Which biaxial strain in the (100) plane brings the volume per atom of Mg2AlCuSe4 (I-42m) to 23.643 Å³? We accept results within 0.040 Å³. Each run is done with VASP at the SOGGA level. Runs can be done at -3, -1.5, 0, +1.5 and +3 % and nowhere else. Any answer has to come from one of these settings.

Run 1 is at 0 % and gives 23.452 Å³.

The last result is too low. The relevant physics is that stretching a crystal usually gives it more volume. +1.5 % lies on the side this suggests. Its result is 23.639 Å³.

This matches 23.643 Å³ within the tolerance. No further runs are needed.